**Which of the crystals of space group P4/mmm has the wanted minimum direct gap**

We are looking for a crystal among 8 crystals of space group P4/mmm whose minimum direct gap is 0.42 eV, give or take 0.06 eV. Each candidate is calculated separately with vdW-DF-cx in VASP. The geometries come from an earlier relaxation with PBEsol.

We already know the mean atomic mass of all candidates. Here it is:

```
candidate,mean atomic mass (u)
ScInN2,46.95
HfTiPb2O6,73.68
CaTi2PbO6,43.90
CaZr2PbO6,52.57
Sr2HfTiO6,49.76
Sr2TaAlO6,47.92
Ba2HfTiO6,59.70
YAl7N8,24.36
```

For crystals of space group P4/mmm, earlier results suggest that the mean atomic mass and the minimum direct gap rise together: a higher mean atomic mass mostly means a larger minimum direct gap. The choice of candidate follows this rule. We start with HfTiPb2O6, which gives 2.30 eV. That is too high, so we move to a crystal with a lower mean atomic mass: CaTi2PbO6, at 43.90 u. It gives 2.08 eV. Since the result is too high, the next candidate should have a lower mean atomic mass. We take YAl7N8 (24.36 u) and get 0.39 eV. This is the one we were looking for, found after three runs.